**Finding the pressure that gives Ni3B (Pnma) the wanted density**

Problem: at which pressure does the density of Ni3B (Pnma) reach 9.12 g/cm³, to within 0.02 g/cm³? We answer this with LDA calculations in VASP 6.6.1. Keep in mind that calculations are available only at 0, 3, 6 and 12 GPa, so the answer has to be one of these settings.

At 6 GPa, the first calculation yields 8.95 g/cm³. So far the result is too low. Recall that pressure raises the density. Following that, we try 12 GPa next and obtain 9.12 g/cm³. That is close enough to the target of 9.12 g/cm³, and the search ends after two runs.